# Screening crystals that contain lithium by longitudinal speed of sound

The task is to find which of 11 crystals that contain lithium has a longitudinal speed of sound of 5.062 km/s, give or take 0.100 km/s. Each candidate is calculated in turn with PET-OMat-S, using UPET. For each of the candidates, the volume per atom is known from previous calculations:

```
candidate   structure  volume per atom (Å³)
Li2S             Pnma                  14.4
LiSbTe2          Imma                  28.6
Li5Zr2           R-3m                  19.3
LiNbMoO6           R3                  12.3
Li6VBr2Cl6      Fm-3m                  19.6
NaLiTi2O4        C2/m                  10.1
RbLiSe         P4/nmm                  27.2
LiMgPdSn        F-43m                  17.2
Li2CuWMoO8         P1                  11.2
Li5BrCl4         R-3m                  17.8
Li4VInO6           Cm                  12.1
```

For crystals that contain lithium, earlier results suggest a useful rule: where the volume per atom is larger, the longitudinal speed of sound is mostly lower. This helps decide which candidate to try. Starting with Li5BrCl4, we find a longitudinal speed of sound of 4.803 km/s. This is too low, so the next candidate should have a smaller volume per atom: LiMgPdSn, with 17.2 Å³. It gives 4.342 km/s. Against expectation, the result for LiMgPdSn is further from the target than before. The volume per atom is only part of the story, and the search proceeds. To bring the value up toward the target, we take LiNbMoO6, with a smaller volume per atom of 12.3 Å³. Its result is 4.704 km/s. The last result lies below the target, which calls for a smaller volume per atom. The candidate NaLiTi2O4, at 10.1 Å³, yields 7.255 km/s. A linear estimate from the two latest results suggests a volume per atom of roughly 12.0 Å³. Among those not yet tried, Li4VInO6 is nearest, with 12.1 Å³. Its result is 5.058 km/s. With this, the target of 5.062 km/s is met within the tolerance, and the search among the crystals is over.